I am looking for a crystal among 13 crystals that contain aluminium whose elastic constant C33 is 115.0 GPa, within 10.0 GPa. Each candidate is calculated in turn with MACE-MPA-0+D3(BJ) in MACE 0.3.16. Earlier calculations already give the mean nearest-neighbour distance for every candidate. These values are collected in the following table.

```
candidate  structure  mean nearest-neighbour distance (Å)
ScZnAlO4         R3m                               1.9690
Sc4AlN5         R-3m                               2.1878
Al6GaP7          R3m                               2.3552
Al2GaInS6         R3                               2.3904
GaAlSb2         P3m1                               2.6540
SrZrAl2O6     P4/mmm                               1.9822
Al4InSb4P        I-4                               2.5306
Al4GaAs5         I-4                               2.4536
HfAl2SnO6     P4/mmm                               1.9839
GaAlAs2         P3m1                               2.4572
BaTiAl2O6     P4/mmm                               1.9878
Al5GaN6         P3m1                               1.8975
GaAlP2          P3m1                               2.3621
```

For crystals that contain aluminium, earlier results suggest that a larger mean nearest-neighbour distance mostly goes with a lower elastic constant C33, and the choice of candidates follows this. The first candidate is ScZnAlO4, and its elastic constant C33 comes out as 270.8 GPa. Too high, so I pick Al6GaP7, whose mean nearest-neighbour distance is larger at 2.3552 Å. Its result is 180.1 GPa. A linear estimate from the last two results gives a mean nearest-neighbour distance of about 2.6324 Å. The closest remaining candidate is GaAlSb2 (2.6540 Å). Its result is 109.7 GPa. GaAlSb2 gives 109.7 GPa and so meets the target of 115.0 GPa. The search used three runs.